For CdS (wurtzite), we look for the biaxial strain in the plane normal to [001] that brings the width of the top valence band to 1.64 eV, to within 0.01 eV, using PBE calculations in the unnamed code. The available settings are limited to -3, -2.4, -1.8, -1.2, -0.6 and 0 %.

The first run, at 0 %, gives 1.56 eV. Run one used an extreme setting, and its value was too low. That leaves settings on one side only, and -1.2 % comes next, giving 1.61 eV. Drawing a straight line through the last two results puts the target near -1.92 %. We run the nearest available setting, -1.8 %, and get 1.64 eV. This result is within tolerance, and the search is done.

Here are all the runs from above, in the order they were carried out.

| strain (%) | top valence band width (eV) |
|---|---|
| 0 | 1.56 |
| -1.2 | 1.61 |
| -1.8 | 1.64 |